Which of these 10 single layers reaches a minimum direct gap of 1.44 eV, within 0.07 eV? We find out by running rVV10 in the unnamed plane-wave code on one candidate after another.

Here is the mean nearest-neighbour distance for each candidate, taken from earlier calculations.

\begin{tabular}{lr}
\hline
candidate & mean nearest-neighbour distance (Å) \\
\hline
PdN2O6 & 1.350 \\
Al2GaTe3 & 2.605 \\
Al2Si4O11 & 1.644 \\
InGe2SbS5 & 2.692 \\
Sb6Te4Se4S & 2.949 \\
In2Bi2As3Br3 & 2.765 \\
PtSnSe4 & 2.601 \\
CaCl2O4 & 1.728 \\
HfSe2 & 2.706 \\
PtSe2 & 2.558 \\
\hline
\end{tabular}

Earlier results give a guide for single layers: when the mean nearest-neighbour distance is larger, the minimum direct gap is mostly smaller. First up is PdN2O6, with a minimum direct gap of 1.52 eV. Too high, so we move to a larger mean nearest-neighbour distance and try Al2Si4O11 (1.644 Å), which gives 4.15 eV. This goes against the rule of thumb: Al2Si4O11 takes us further from the target. The mean nearest-neighbour distance is only part of the story, so we keep looking. Since the result is above the target, we pick Sb6Te4Se4S, with a larger mean nearest-neighbour distance of 2.949 Å. Result: 0.97 eV. Going by a straight line through the last two points, a mean nearest-neighbour distance of about 2.756 Å should hit the target. The nearest candidate left is In2Bi2As3Br3 (2.765 Å), giving 0.61 eV. The result for In2Bi2As3Br3 moved away from the target, against the rule of thumb, so the mean nearest-neighbour distance is not all that counts. We carry on with the search. Since the result is below the target, we pick PtSe2, with a smaller mean nearest-neighbour distance of 2.558 Å. Result: 1.44 eV. So PtSe2 is our crystal, at 1.44 eV, found after five runs.